### Crystals that contain indium: identification of a crystal with a target Young's modulus

Which of 11 crystals that contain indium has a Young's modulus of 31.3 GPa within 7.0 GPa? Candidates are calculated one after the other with MACE-MPA-0 in MACE 0.3.16.

Values of mean nearest-neighbour distance for each candidate, from earlier calculations, are listed below.

```
candidate    structure  mean nearest-neighbour distance (Å)
Al3InAu2          Fmm2                               2.7306
AlInO3            Imma                               1.9578
AlGaInAs3           Cc                               2.5073
InCuAg2           Pmm2                               2.8697
In2Au2SnSb        Amm2                               2.9084
InPbO2          P4/mmm                               2.5637
In4C3             R-3m                               2.2428
Al3Ga4InO12      P-3m1                               1.9651
GaIn3As3P         Amm2                               2.5424
ScInSe3       P6_3/mmc                               2.6873
ScInO3           P-3m1                               2.1465
```

Earlier results for crystals that contain indium show that those with a larger mean nearest-neighbour distance mostly have a lower Young's modulus. This guides the choice of candidates.

Starting with GaIn3As3P, the result is 63.8 GPa.

Too high. Moving to a larger mean nearest-neighbour distance, the next run is ScInSe3 (mean nearest-neighbour distance 2.6873 Å), with a result of 33.8 GPa.

The result matches the target, which identifies this crystal as the one sought and ends the search.